Target: a mean nearest-neighbour distance of 1.609 Å within 0.003 Å for Si3GeO8 (Fmm2). Variable: pressure. Calculations: rigid-ion Morse, LAMMPS. The admissible settings are 0, 3, 6 and 12 GPa, and no others.

Starting at 3 GPa: 1.603 Å. The value is too low. Given that pressure usually brings the atoms closer together, the appropriate next setting is 0 GPa. The run with 0 GPa gives 1.616 Å. Between 0 GPa and 3 GPa there is no further setting, and the target of 1.609 Å lies between their results. Neither result is within the tolerance. The best available is 3 GPa, which gives 1.603 Å. Interpolating linearly gives an estimate of about 1.6 GPa for the target.